At which pressure does the elastic constant C11 of BAs (zinc blende) reach 313.91 GPa, within 4.00 GPa? Calculations with PBEsol in Quantum ESPRESSO 7.5 answer this. At settings other than 0, 4, 8, 12 and 16 GPa, no runs can be done.

With 16 GPa as the starting point, the value is 350.72 GPa. Too high: that was the outcome of the first run, made at the end of the available range. With the search now confined to one side, 8 GPa is tried next and gives 315.42 GPa. The target of 313.91 GPa is met within the tolerance, and the search is complete after two runs.